The aim is to find the share of As replaced by P that gives InAs (zinc blende) a longitudinal speed of sound of 4.7 km/s, to within 0.1 km/s. Runs with GFN1-xTB in tblite settle the question. Runs are available only at the following settings: 0, 25, 50, 75 and 100 %.

The search starts at 0 %, which gives 3.5 km/s. Since the first value, taken at one end of the available settings, was too low, the remaining candidates all lie on a single side. Next comes 25 %, and it gives 3.8 km/s.

Going the same way a bit further, the run at 75 % gives 4.4 km/s. A linear estimate based on the last two runs suggests 100 %. Since 100 % is the nearest setting available, that is where the next run goes. It gives 4.7 km/s. That is within the tolerance, so the search ends here.

All runs from this section are collected below, in the order in which they were made.

```
share replaced (%)	longitudinal speed of sound (km/s)
0	3.5
25	3.8
75	4.4
100	4.7
```